### Finding the biaxial strain in the (001) plane that gives ZnInSiN3 (Cc) a chosen minimum direct gap

Let's find the biaxial strain in the (001) plane at which the minimum direct gap of ZnInSiN3 (Cc) hits 1.880 eV, within 0.009 eV. We use GPAW with local orbitals with PBE for each run. These calculations use structures that were relaxed with a different method, r2SCAN. Keep in mind that runs are possible only at -1.2, 0, +1.2 and +2.4 %, and at no other setting.

At +2.4 %, our first calculation comes out at 1.786 eV. Starting at the edge of the available settings gave a value below what we want. Nothing lies past that edge, so the search can only continue inward, with 0 %. That run gives 1.944 eV. From the last two runs, a linear estimate says about +1.0 %. We go to +1.2 %, as close as we can get, and the result is 1.885 eV. This result is close enough to the target of 1.880 eV, which ends the search.

The table below lists every run from this section, in the order we ran them.

```
strain (%)  minimum direct gap (eV)
2.4                           1.786
0                             1.944
1.2                           1.885
```